## Finding the pressure that gives NaMgAs (P4/nmm) a chosen lattice parameter a

The task is to find the pressure at which NaMgAs (P4/nmm) has a lattice parameter a of 4.368 Å, to within 0.004 Å. The calculations use PBEsol in VASP 6.6.1. Only the following settings are available for runs: 0, 0.5, 1 and 2 GPa.

A first calculation at 0.5 GPa yields 4.356 Å.

At this stage the value is too low. Physics helps with the next step: pressure usually shortens the lattice parameters. We therefore choose 0 GPa, which gives 4.376 Å. The available settings 0 GPa and 0.5 GPa are neighbours, and the target of 4.368 Å lies between their results, yet neither result is within the tolerance. The closest of the two is 0 GPa, with 4.376 Å. A straight line between the two results reaches the target at about 0.20 GPa.